For VNi3 (I4/mmm), we seek the pressure giving a basal-plane product of resistivity and mean free path of 11.36 ×10⁻¹⁶ Ω m², with a tolerance of 0.03 ×10⁻¹⁶ Ω m², from PBE calculations carried out in VASP 6.6.1. Calculations are available only at 0, 4, 8 and 16 GPa.

Starting at 0 GPa, we obtain 11.97 ×10⁻¹⁶ Ω m². Because the first run, at the end of the range, produced a value above the target, the search continued on the only side left. The run at 4 GPa gave 11.80 ×10⁻¹⁶ Ω m². The linear estimate from the last two runs places the target near 14.4 GPa. We run at 16 GPa, the closest available setting, and obtain 11.35 ×10⁻¹⁶ Ω m². This value falls within the tolerance, and no further runs are needed.